For Bi3As5 (R3m), the task is to tune the share of As replaced by Ge until the lattice parameter a is 8.17 Å to within 0.01 Å. The calculations were done with PBE in GPAW 26.7.0. Keep in mind that runs are only possible at 0, 5, 10 and 20 %, so the answer has to be one of those settings.

Starting at 0 %, the result is 8.29 Å. Since the first run used an extreme setting and its value was too high, the search can only move one way from there. The next run, with 10 %, gave 8.22 Å. Drawing a straight line through the last two results puts the target at roughly 17.1 %. The closest available setting, 20 %, gives 8.17 Å. 20 % does it, with 8.17 Å. The target of 8.17 Å was reached in three runs.